This report tracks a search for the share of Sn replaced by Zr that brings the lattice parameter a of KLaSn2O6 (P4/mmm) to 4.1321 Å within 0.0040 Å, using SevenNet-0 in SevenNet. The available settings are limited to 0, 25, 50, 75 and 100 %.

The first run, at 75 %, gives 4.1510 Å. Too high. One point gives no direction, so the second run is at 50 %, giving 4.1328 Å. This is within tolerance of the target, so the search ends.